The target was a density of states near the Fermi level of 0.73 states/eV per atom, within 0.02 states/eV per atom, among 14 crystals of space group I-4m2. Calculations used r2SCAN+rVV10 in VASP, one candidate at a time. The crystal structures had been relaxed with r2SCAN before these calculations. Known values of the mean atomic mass for the candidates were as follows.

| candidate | mean atomic mass (u) |
|---|---|
| SrScSi4 | 41 |
| InSb | 118 |
| TlAuSe2 | 140 |
| Si5Ge2C3 | 32 |
| Ta2Ge2SnC | 106 |
| TlAgTe2 | 142 |
| Si2GeSnC2 | 45 |
| In2GeTe4 | 116 |
| PdPtSi | 110 |
| InSnO4 | 50 |
| GaSb | 96 |
| Si2Ge2SnC | 55 |
| TiWO4 | 49 |
| In2GeS4 | 62 |

Among crystals of space group I-4m2, a higher mean atomic mass had mostly gone with a higher density of states near the Fermi level in earlier results. The search used this as a guide, within crystals of space group I-4m2 only.

The search began with Si2Ge2SnC, which gave 0.21 states/eV per atom. Since the value fell short of the target, TlAuSe2 was chosen for its higher mean atomic mass of 140 u. Its result was 0.73 states/eV per atom. It matched 0.73 states/eV per atom within the tolerance, which identified it as the crystal looked for. The search took two runs.